We search 10 crystals that contain tellurium for an effective electron mass of 0.076 mₑ, within 0.005 mₑ. One candidate is calculated at a time, with PBE+D3(BJ) in GPAW 26.7.0. Structure relaxation was done with PBE prior to the calculations listed here.

For each candidate, the band gap is known from earlier calculations. The table shows these values.

| candidate | structure | band gap (eV) |
|---|---|---|
| Cd6TeSe2S3 | P31m | 0.50 |
| Zn4Te3Se | P3m1 | 0.60 |
| ZnBe2CdTeSe3 | Pmm2 | 0.96 |
| MgZnCdTe3 | P3m1 | 0.98 |
| Zn2CdHgTe4 | Cm | 0.34 |
| MgZn3Te4 | Cm | 1.18 |
| Cu3TeS3Cl | R3m | 0.60 |
| Zn2Be2TeSe3 | Pmm2 | 1.54 |
| Be2Cd2TeSe3 | Pmm2 | 0.81 |
| Mg4Te3Se | P3m1 | 1.97 |

The choice follows a trend seen in earlier results for crystals that contain tellurium. When the band gap is larger, the effective electron mass is mostly larger too.

1. We start with MgZn3Te4. It gives 0.100 mₑ.
2. The result is above the target. Next is MgZnCdTe3, whose band gap is smaller, at 0.98 eV. It gives 0.099 mₑ.
3. Above the target, so we move to a smaller band gap. Be2Cd2TeSe3 has 0.81 eV and gives 0.127 mₑ.
4. Be2Cd2TeSe3 goes the wrong way. The band gap alone does not decide the result. We continue. Being too high, the value called for a crystal with a smaller band gap. Cd6TeSe2S3, at 0.50 eV, was chosen and gave 0.079 mₑ.

The search is complete. This is the crystal it was looking for.